## Determination of the pressure at which BaNi2As2 (I4/mmm) attains a specified lattice parameter c

This record addresses the following question: at which pressure does the lattice parameter c of BaNi2As2 (I4/mmm) reach 10.83 Å, within 0.09 Å? The answer is determined by calculations with PBEsol in VASP. Calculations are available only at the following settings: 0, 4, 8 and 16 GPa.

The search begins at 0 GPa, where the result is 11.64 Å.

As pressure usually shortens the lattice parameters, and the value obtained so far was too high, the search continued with 8 GPa. The result was 10.89 Å. As the result falls within the tolerance, the search is complete.